This section determines the strain along [100] under uniaxial stress for which Co2Ge (Pnma) has a density of 9.10 g/cm³, with a tolerance of 0.01 g/cm³. The calculations were done with UPET 0.3.1 at the PET-OMat-S level. Runs are limited to -2.25, -1.5, -0.75 and 0 %.

The first run, at -0.75 %, gives 9.14 g/cm³. The current result is too high. Since stretching a crystal usually lowers its density, the next run uses 0 %, on the side this indicates. It gives 9.10 g/cm³. This is within the tolerance, and the search ends.